# Matching a target minimum direct gap among films that contain oxygen

Among 8 films that contain oxygen, one with a minimum direct gap of 1.78 eV, within 0.06 eV, was sought. Candidates were calculated one after another with PBE, using CP2K 2026.2.

The following table lists the mean nearest-neighbour distance of every candidate, as obtained in earlier calculations.

```json
[
  {"candidate": "LaTaO4(100)", "crystal structure": "I-4m2", "film": "6.0 Å", "mean nearest-neighbour distance (Å)": 2.00},
  {"candidate": "SiGeO4(010)", "crystal structure": "P2_12_12", "film": "4.7 Å", "mean nearest-neighbour distance (Å)": 1.66},
  {"candidate": "NaLaO2(001)", "crystal structure": "I4_1/amd", "film": "11.4 Å", "mean nearest-neighbour distance (Å)": 2.40},
  {"candidate": "LaLuO3(11-20)", "crystal structure": "P3m1", "film": "3.8 Å", "mean nearest-neighbour distance (Å)": 2.16},
  {"candidate": "CaMoO4(001)", "crystal structure": "–", "film": "8 Å, O at the surface", "mean nearest-neighbour distance (Å)": 1.88},
  {"candidate": "LaLu2YO6(11-20)", "crystal structure": "–", "film": "8 Å, Y at the surface", "mean nearest-neighbour distance (Å)": 2.17},
  {"candidate": "Bi2SeO2(101)", "crystal structure": "I4/mmm", "film": "7.5 Å", "mean nearest-neighbour distance (Å)": 2.36},
  {"candidate": "HfTiO4(010)", "crystal structure": "P2_1/m", "film": "5.5 Å", "mean nearest-neighbour distance (Å)": 1.87}
]
```

For films that contain oxygen, earlier results indicated that the minimum direct gap was mostly smaller where the mean nearest-neighbour distance was larger. This rule guided the search. For the first candidate, SiGeO4(010), the result was 3.65 eV. Since the value exceeded the target, the next candidate was Bi2SeO2(101), with a larger mean nearest-neighbour distance of 2.36 Å. Its result was 1.78 eV. This was the crystal sought, and the search ended after two runs.